This search covers 13 crystals that contain scandium. The goal is a band gap of 2.25 eV within 0.10 eV, and we calculate candidates one at a time using PBE in VASP 6.6.1.

The table below lists the mean nearest-neighbour distance for each candidate, taken from earlier calculations.

<table>
<tr><th>candidate</th><th>structure</th><th>mean nearest-neighbour distance (Å)</th></tr>
<tr><td>LuScGe2O7</td><td>C2</td><td>1.84</td></tr>
<tr><td>Y2Sc3InAs6</td><td>Cm</td><td>2.79</td></tr>
<tr><td>Sc3GaN4</td><td>I4/mmm</td><td>2.22</td></tr>
<tr><td>ScGa2InO6</td><td>P-3m1</td><td>2.00</td></tr>
<tr><td>Sc2SnPbO6</td><td>R3</td><td>2.12</td></tr>
<tr><td>Sc2HfPbO6</td><td>Pmn2_1</td><td>2.13</td></tr>
<tr><td>Y2ScSb3</td><td>Immm</td><td>3.02</td></tr>
<tr><td>Sc2AlCu3O6</td><td>C2/m</td><td>1.91</td></tr>
<tr><td>ScAl2BAs4</td><td>P3m1</td><td>2.35</td></tr>
<tr><td>YScIn2N4</td><td>I4/mmm</td><td>2.33</td></tr>
<tr><td>ScAs</td><td>rock salt</td><td>2.74</td></tr>
<tr><td>GdScO3</td><td>Pnma</td><td>2.14</td></tr>
<tr><td>Mg2ScTaO6</td><td>Fm-3m</td><td>2.15</td></tr>
</table>

Among crystals that contain scandium, a larger mean nearest-neighbour distance has mostly gone with a smaller band gap in earlier results. We use that to guide the choice.

We start with Mg2ScTaO6, which gives a band gap of 1.00 eV.

Below the target. LuScGe2O7 has a smaller mean nearest-neighbour distance, 1.84 Å, and gives 3.98 eV.

Following a straight line through the two latest results, we aim for a mean nearest-neighbour distance of about 2.02 Å. That points to ScGa2InO6 (2.00 Å), which gives 1.94 eV.

A straight line through the last two results puts the target at a mean nearest-neighbour distance of about 1.98 Å. Of the candidates left, Sc2AlCu3O6 comes nearest (1.91 Å), and it gives 2.18 eV.

This crystal meets the requirement, which finishes the search after four runs.